Screening crystals with the Heusler structure for a given Fermi velocity

To find a Fermi velocity of 2.82 ×10⁵ m/s, within 0.20 ×10⁵ m/s, among 11 crystals with the Heusler structure, I ran PBEsol calculations in PySCF 2.15.1 for one candidate after another. Before these calculations, the structures were relaxed with a different method, r2SCAN. The candidates and their known mean atomic masses are as follows.

```
candidate  mean atomic mass (u)
AlGaNi2                    53.5
MnAlFe2                    48.4
InCuPd2                    97.8
AlGaCo2                    53.6
MnAlNi2                    49.8
AlGaRu2                    74.7
CuPd2Sn                    98.8
CuPd2Ge                    87.3
Cu2AgSn                    88.4
MnAlRu2                    71.0
AlCuPd2                    75.8
```

As a guide, earlier results for crystals with the Heusler structure suggest that a higher mean atomic mass usually goes with a higher Fermi velocity, and candidates are chosen on that basis. The calculation for MnAlFe2, the first candidate, gives 1.44 ×10⁵ m/s. Since the result is below the target, I chose a crystal with a higher mean atomic mass, namely AlGaCo2 (53.6 u), which gave 2.77 ×10⁵ m/s. The result agrees with 2.82 ×10⁵ m/s, which identifies this crystal as the one sought.